### Picking a crystal with a set band gap from crystals of two elements

Calculations with r2SCAN, run in Quantum ESPRESSO, are made one candidate at a time to find which of 14 crystals of two elements reaches a band gap of 2.20 eV, within 0.10 eV. These calculations start from structures that had already been relaxed with PBE.

Each candidate is listed here with its mean atomic mass, which needs no new calculation.

```
candidate    structure  mean atomic mass (u)
ZnO           P4_2/mnm                  40.7
Pd3Pt2            Immm                 141.9
TaMo              Cmmm                 138.4
BP            wurtzite                  20.9
Nb2O5             Pbam                  38.0
VN            wurtzite                  32.5
SiO2            C222_1                  20.0
ZnS               P3m1                  48.7
Ti3Ag       Cu3Au type                  62.9
TiO2          P4_2/mnm                  26.6
WC         zinc blende                  97.9
SiC        zinc blende                  20.0
CoSi             P2_13                  43.5
TiTa              Cmmm                 114.4
```

Among crystals of two elements, a higher mean atomic mass mostly goes with a smaller band gap, according to earlier results. The search uses this to choose the next candidate. We start with Nb2O5, which gives 2.90 eV. This is too high, so a crystal with a higher mean atomic mass is tried next: ZnS, whose mean atomic mass is 48.7 u. It gives 2.52 eV. Next comes Ti3Ag, whose mean atomic mass of 62.9 u is closest to the linear estimate of 57.7 u. Its result is 0.00 eV. No match was found. The expected mean atomic mass lies between 48.7 u and 62.9 u, based on the results collected and on the rule that steered the search. None of the candidates not yet tried falls inside this interval. The one that came closest was ZnS, with 2.52 eV.